A target density among crystals that contain tin

The goal is a density of 5.911 g/cm³, with a tolerance of 0.100 g/cm³, among 12 crystals that contain tin. We work through them one by one with AM05 calculations in VASP 6.6.1.

We start with the mean atomic mass, which is known for all of them.

```
candidate    structure  mean atomic mass (u)
SnSiO4            Pnc2                 35.13
BaSn2PbO6         Amm2                 67.79
SnS2              Pbcn                 60.94
Hf2Sn2Pb3C3        R3m                125.20
Ge3SnTe4            Cm                105.88
TaGeSnC           Pmm2                 96.08
SnS          rock salt                 75.38
SnPbSe2         P4/mmm                120.96
TiSn         NiAs type                 83.29
SnGeSiC           P3m1                 57.86
Ba2TiSnO6        Fm-3m                 53.72
VGeSnC            P3m1                 63.57
```

The choice is guided by earlier results for crystals that contain tin, in which a higher mean atomic mass mostly came with a higher density.

For the first run we take TaGeSnC and get 8.277 g/cm³. The result is above the target, so we pick a crystal with a lower mean atomic mass, namely SnGeSiC at 57.86 u, and get 5.195 g/cm³. If we draw a straight line through the last two points, the target sits at a mean atomic mass near 66.74 u. The closest remaining candidate is BaSn2PbO6, at 67.79 u, which gives 8.066 g/cm³. A straight line through the last two results puts the target at a mean atomic mass of about 60.34 u. Of the crystals left, SnS2 comes nearest with 60.94 u, and it gives 4.543 g/cm³. Fitting a straight line through the last two results gives a mean atomic mass near 63.60 u. We pick VGeSnC, at 63.57 u, the nearest one left, and get 5.927 g/cm³. So this crystal is the match, and the search ends after five runs.